For C (graphite), we look for the biaxial strain in the plane normal to [001] at which the pressure comes to −29.3 GPa within 0.9 GPa. All runs use PBEsol and are done in the unnamed plane-wave code. Runs can be done at -4.86, -3.41, +0.67, +1.48, +3.41, +3.61, +3.73 and +4.12 %, but not at any setting in between or beyond.

Our starting point is +0.67 %, which gives −5.8 GPa. The value we have is too high, and we know that stretching a crystal lowers the pressure in it. That points us to +3.61 %. This run gives −26.8 GPa.

A linear estimate from the last two runs points to about +3.96 %. We use +4.12 %, the nearest setting we can run, and obtain −29.7 GPa. That meets the target of −29.3 GPa. The search is complete after three runs.

For reference, here are all the runs in the order they were carried out.

\begin{tabular}{lr}
\hline
strain (\%) & pressure (GPa) \\
\hline
0.67 & -5.8 \\
3.61 & -26.8 \\
4.12 & -29.7 \\
\hline
\end{tabular}